Locating the share of In replaced by V at which InN (rock salt) reaches a target lattice parameter a

At which share of In replaced by V does the lattice parameter a of InN (rock salt) reach 4.6008 Å, within 0.0040 Å? This is answered with PBEsol calculations in VASP. Runs are available only at 0, 6.25, 12.5 and 25 %.

The search begins at 6.25 %, with a result of 4.6277 Å.

The value is too high, and one run does not show the direction. A second run at 25 % gives 4.5701 Å.

By a linear estimate the target lies at about 15.0 %. The next run is at the nearest available setting, 12.5 %: 4.6025 Å.

The result lies within tolerance. Total: three runs.